Goal: among 13 crystals that contain cadmium, find one whose minimum direct gap is 0.647 eV, allowing 0.100 eV either way. We run PBEsol in Quantum ESPRESSO for one candidate at a time. The crystal structures had been relaxed with PBE before these calculations.

We already have the mean atomic mass for each candidate, so we list it here:

| candidate | mean atomic mass (u) |
|---|---|
| CaCdF4 (R-3m) | 38.08 |
| CdPbF4 (R-3m) | 65.93 |
| Cd3PbS4 (R3m) | 84.08 |
| Be3Cd3Se5S (P3m1) | 65.93 |
| Zn2CdTeS2 (Imm2) | 72.48 |
| Cd3PbSe4 (R3m) | 107.54 |
| Mg3Cd5Te8 (Pm) | 103.49 |
| CdS (wurtzite) | 72.23 |
| ZnCd3Te3Se (R3m) | 108.05 |
| MgCd3Se2S2 (P3m1) | 72.95 |
| VCdAgO4 (Pnma) | 47.89 |
| MgZnCdTe3 (P3m1) | 97.48 |
| CdAl2O4 (spinel) | 32.91 |

Among crystals that contain cadmium, a higher mean atomic mass has mostly gone together with a smaller minimum direct gap in earlier results, which helps guide the choice here. Starting with Zn2CdTeS2, we get 0.486 eV. That is too low, so we pick a crystal with a lower mean atomic mass next: CdPbF4, whose mean atomic mass is 65.93 u. It gives 3.626 eV. A linear estimate based on the last two results lands at a mean atomic mass of about 72.14 u. The nearest remaining candidate, CdS (72.23 u), gives 0.942 eV. After three runs, the search ends without a hit. The results and the search rule point to a mean atomic mass between 72.23 u and 72.48 u for the crystal we are after, and no candidate left on the list sits there. Closest result: Zn2CdTeS2, with 0.486 eV.